Which of 14 crystals that contain erbium has a net spin moment per atom of 0.51 μB, within 0.04 μB? I calculate the net spin moment per atom with PBEsol in VASP 6.6.1, one candidate at a time.

From earlier calculations I already know the mean nearest-neighbour distance of each candidate:

| candidate | mean nearest-neighbour distance (Å) |
|---|---|
| ErCoAuB2 (I-4m2) | 2.18 |
| ErP (rock salt) | 2.77 |
| ErTl3 (Cu3Au type) | 3.32 |
| ErHfC4 (Pmmm) | 1.88 |
| ErYCdHg (F-43m) | 3.19 |
| ErSb (rock salt) | 3.07 |
| ErMn2AlAs (I4mm) | 2.53 |
| ErNiSb (half-Heusler) | 2.71 |
| ErZn (CsCl type) | 3.04 |
| ErYInCd (F-43m) | 3.21 |
| Er3AlN (Pm-3m) | 2.56 |
| ErSbO4 (I-4m2) | 2.02 |
| ErNbO2 (R-3m) | 2.26 |
| KErZnH6 (P3m1) | 1.91 |

Earlier results on crystals that contain erbium link a larger mean nearest-neighbour distance to a larger net spin moment per atom in most cases, and I rely on that when picking candidates.

For ErNiSb, the first crystal I calculate, the result is 0.95 μB. That is too high, so I turn to a crystal with a smaller mean nearest-neighbour distance: ErCoAuB2, whose mean nearest-neighbour distance is 2.18 Å. It gives 0.53 μB. So this is the crystal the search was after, and I stop here.